The question addressed here is which of 17 crystals of space group P4/mmm has a shear modulus of 50 GPa, within 6 GPa. The shear modulus is calculated for one candidate at a time with PET-OMat-S in UPET. Earlier calculations provide the mean nearest-neighbour distance of each candidate, as listed in the following table.

| candidate | mean nearest-neighbour distance (Å) |
|---|---|
| CoNiSn2 | 2.744 |
| Cs2TlAuI6 | 3.182 |
| TiTaC2 | 2.203 |
| TaVRh2 | 2.679 |
| Cu2AuSn | 2.795 |
| Ba2NbFeO6 | 2.180 |
| CoRh | 2.579 |
| RhW | 2.756 |
| Co2Ni5Pt | 2.493 |
| ZrCrCN | 2.172 |
| HfAl | 2.976 |
| InAuPd2 | 2.864 |
| Mn2HgPb | 2.930 |
| RbSr3AsSe2 | 3.102 |
| Cs2LuAuI6 | 3.154 |
| GaInN2 | 2.259 |
| TiAl2Co4W | 2.539 |

The choice of candidates rests on earlier findings for crystals of space group P4/mmm, according to which their mean nearest-neighbour distances and shear moduli mostly vary in opposite directions.

1. The initial candidate, CoRh, gives a value of 119 GPa.
2. Because this value is above the target, the next calculation concerns HfAl, whose mean nearest-neighbour distance is larger, at 2.976 Å. It returns 52 GPa.

The result matches the target of 50 GPa, so this crystal is the one sought, found after two runs.